Picking a crystal by its transverse speed of sound from among crystals that contain niobium

Which of 13 crystals that contain niobium has a transverse speed of sound of 4.94 km/s, within 0.07 km/s? I calculated the transverse speed of sound with PET-OMAD-S in UPET 0.3.1, one candidate at a time. Here is the volume per atom of each candidate, as found in earlier calculations.

\begin{tabular}{lr}
\hline
candidate & volume per atom (Å³) \\
\hline
Li2NbSbO6 (R-3) & 10.54 \\
Li2NbVO6 (R3) & 9.93 \\
TaNb2W3C5 (Cm) & 11.22 \\
NbWSi4 (Cmme) & 13.88 \\
K2TaNbO6 (Fm-3m) & 12.67 \\
TaNb3C4 (Pm-3m) & 11.00 \\
TaNbSb2 (Cm) & 20.72 \\
TaNbSb4 (P2/m) & 22.17 \\
Nb2FeRuSb2 (P-4m2) & 18.09 \\
NbRhGe (half-Heusler) & 17.16 \\
Ti5NbC3 (P31m) & 13.09 \\
Nb3B2C (Amm2) & 11.91 \\
TiNbC2 (P4/mmm) & 10.49 \\
\hline
\end{tabular}

In earlier results for crystals that contain niobium, a larger volume per atom is mostly paired with a lower transverse speed of sound. I used that pattern to decide which candidate to try.

1. First up is NbWSi4, with a transverse speed of sound of 4.17 km/s.
2. The result is below the target, so I picked TiNbC2, whose volume per atom is smaller at 10.49 Å³. It gives 4.94 km/s.

With this, the search is over: this crystal is the one I was after.